## Tuning the volume per atom of Ni2SiGe (P2_1/m) by pressure

This search aimed to find the pressure that brings the volume per atom of Ni2SiGe (P2_1/m) to 12.036 Å³, within 0.030 Å³. All runs used PET-MAD-S 1.6 in UPET. Only the settings 0, 2, 4, 6 and 8 GPa were available for the runs.

We started at 0 GPa, which gave 12.624 Å³. Because pressure lowers the volume per atom and the last result was too high, the next setting followed directly: 2 GPa. Its run gave 12.458 Å³. From a linear estimate through the last two runs, the target lay at about 7.1 GPa. We ran the nearest available setting, 8 GPa, and got 12.022 Å³. The target was met at 8 GPa with 12.022 Å³.

The runs described above are collected in the following table, in the order they were made.

| pressure (GPa) | volume per atom (Å³) |
|---|---|
| 0 | 12.624 |
| 2 | 12.458 |
| 8 | 12.022 |